## Target band gap within crystals that contain arsenic

Which of these 11 crystals that contain arsenic has a band gap of 0.43 eV, give or take 0.08 eV? We work through them one by one with LAK runs in VASP. Structures come from an earlier relaxation with PBEsol. Here is the mean atomic mass for every candidate, known before the search:

| candidate | mean atomic mass (u) |
|---|---|
| AlIn2AsP2 (I-4m2) | 65.58 |
| Au5As (R32) | 176.63 |
| In2SbAs (R3m) | 106.58 |
| AlInSbAs (Pm) | 84.62 |
| Al3BiAs2 (I-4m2) | 73.30 |
| SrZn2As2 (P-3m1) | 73.64 |
| Al2SbAs (C222) | 62.66 |
| CdGeAs4P2 (P-6m2) | 68.33 |
| LiAsO3 (R-3c) | 25.97 |
| Al3Ga2InAs6 (P1) | 65.40 |
| AlIn6As3P4 (R3m) | 76.04 |

Earlier work on crystals that contain arsenic suggests a rule of thumb: where the mean atomic mass is higher, the band gap is mostly smaller. We follow it here.

We started with Al3Ga2InAs6. Its band gap comes out at 2.02 eV.

Since the value exceeds the target, the next candidate is In2SbAs, whose mean atomic mass is higher at 106.58 u. Its result is 0.00 eV.

From a straight line through the last two results, we'd want a mean atomic mass near 97.81 u. AlInSbAs comes nearest (84.62 u) and gives 0.45 eV.

So this crystal is the one the search was after. Done after three runs.